The task is to find which of 10 films with (11-20) faces that contain selenium has an ionisation energy of 5.653 eV, within 0.050 eV. We calculate the ionisation energy one candidate at a time with PBEsol in VASP 6.6.1.

For each candidate, the mean nearest-neighbour distance is known from earlier calculations and appears in the following table.

| candidate | crystal structure | film | mean nearest-neighbour distance (Å) |
|---|---|---|---|
| Zn2CdSeS2(11-20) | P3m1 | 7.9 Å | 2.34 |
| Pb3SeS2(11-20) | P-3m1 | 8.4 Å | 2.75 |
| Ge4SnTe4Se(11-20) | R3m | 6.3 Å | 2.66 |
| MgHgTeSe(11-20) | R3m | 11.1 Å | 2.65 |
| CaPbTeSe(11-20) | – | 9 Å, Se at the surface | 2.93 |
| Be3HgSe2S2(11-20) | R3m | 5.5 Å | 2.16 |
| Zn4CdSe5(11-20) | R3m | 4.0 Å | 2.39 |
| Pb5TeSe4(11-20) | R-3m | 4.4 Å | 2.84 |
| ZnHgTeSe(11-20) | P3m1 | 4.3 Å | 2.47 |
| SnPbSeS(11-20) | P3m1 | 8.2 Å | 2.72 |

Earlier results show a trend within films with (11-20) faces that contain selenium. A larger mean nearest-neighbour distance mostly comes with a lower ionisation energy, which points to the next candidate. Starting with Zn4CdSe5(11-20), we obtain 5.795 eV. To bring the value down, we pick a crystal with a larger mean nearest-neighbour distance, ZnHgTeSe(11-20) at 2.47 Å. It gives 5.627 eV. That value meets the target, which identifies this crystal and ends the search.